Finding the pressure that gives ZnO (wurtzite) the desired density

This section follows a search for the pressure that brings the density of ZnO (wurtzite) to 6.139 g/cm³, with a tolerance of 0.020 g/cm³, based on Tersoff runs in LAMMPS 22 Jul 2025. Runs are available at 0, 4, 8 and 12 GPa and at no other settings, which means the setting in question can only be one of these.

The first run, at 4 GPa, gives 5.880 g/cm³.

It is known that pressure raises the density. With the current value too low, this pointed the search toward 8 GPa, and the run there gave 6.020 g/cm³.

A straight line through the last two runs reaches the target at about 11.4 GPa, so the nearest available setting, 12 GPa, is taken next and gives 6.149 g/cm³.

The result is within the tolerance of the target, which concludes the search.